This section searches for the pressure that brings the density of YScO3 (R-3c) to 4.87 g/cm³, within 0.01 g/cm³. All runs use r2SCAN in VASP 6.6.1. Only the settings 0, 1.5, 3, 4.5 and 6 GPa are open to us for calculations.

We start at 0 GPa and obtain 4.82 g/cm³. So far the result is too low. We know that pressure raises the density. This points to 3 GPa, which yields 4.91 g/cm³. A linear estimate from the last two points puts the target at about 1.7 GPa. The closest setting available is 1.5 GPa, and it yields 4.87 g/cm³. This meets the target of 4.87 g/cm³ within the tolerance, and the search finishes after three runs.